Which biaxial strain in the (0001) plane gives GaAlN2 (P3m1) a strain normal to the plane of 0.62 %, within 0.06 %? We address this with MACE-MPA-0+D3(BJ) calculations in MACE 0.3.16. Calculations are available only at -1.5, -0.75, +0.75 and +1.5 %.

The initial setting is +0.75 %. It yields -0.32 %. The result to date is too low. The next step follows from the fact that a crystal that is stretched in a plane usually gets thinner across it. Setting -0.75 % gives 0.31 %. Fitting a straight line to the last two points gives roughly -1.49 %. The nearest setting we can use is -1.5 %. It returns 0.63 %. The target, 0.62 %, is thus met within the tolerance. In total the search took three runs.